This search covers 14 films that contain molybdenum. The goal is a density of states near the Fermi level of 1.040 states/eV per atom, within 0.030 states/eV per atom. Candidates are calculated one at a time with PBE in VASP.

For each candidate, the mean nearest-neighbour distance is already known from previous calculations. The table collects them.

\begin{tabular}{lrrr}
\hline
candidate & crystal structure & film & mean nearest-neighbour distance (Å) \\
\hline
Al2Mo(010) & Cmmm & 6.1 Å & 2.6653 \\
VMoN2(10-10) & P-3m1 & 7.3 Å & 2.0331 \\
NbMoCN(11-20) & P3m1 & 8.8 Å & 2.1060 \\
Mo2C(010) & Pbcn & 12.1 Å & 2.0848 \\
Mo2AsP(010) & Pmc2\_1 & 12.8 Å & 2.4390 \\
VPt4Mo(100) & C2/m & 8.4 Å & 2.6957 \\
MoO2(001) & P4\_2/mnm & 4.8 Å & 1.8819 \\
Al4RuMo(100) & Cmmm & 6.8 Å & 2.6217 \\
NbMo(100) & – & 8 Å, Mo at the surface & 2.6852 \\
TiMoC(11-20) & P3m1 & 7.5 Å & 2.0564 \\
W2Mo5(110) & C2/m & 8.7 Å & 2.6185 \\
FeMo2(001) & – & 13 Å, Mo at the surface & 2.5819 \\
W2MoSi6(001) & Fmmm & 13.7 Å & 2.5547 \\
RuMo(11-20) & WC type & 4.2 Å & 2.5400 \\
\hline
\end{tabular}

Earlier data on films that contain molybdenum help here. In these, the density of states near the Fermi level is mostly higher where the mean nearest-neighbour distance is larger. This tells us which candidate to try. We begin with Al2Mo(010), which gives 0.871 states/eV per atom. We are below the target. Next is VPt4Mo(100), with a larger mean nearest-neighbour distance of 2.6957 Å. Its result is 1.171 states/eV per atom. Too high. We move to a smaller mean nearest-neighbour distance and choose NbMo(100) (2.6852 Å). The result is 1.121 states/eV per atom. Look at the range of mean nearest-neighbour distance that the search points to. It runs from 2.6653 Å to 2.6852 Å. This range follows from the results so far and from the rule that guided the search. None of the remaining candidates lies in it. Of all crystals tried in the three runs, NbMo(100) came nearest, at 1.121 states/eV per atom. So the search ends without finding the wanted crystal.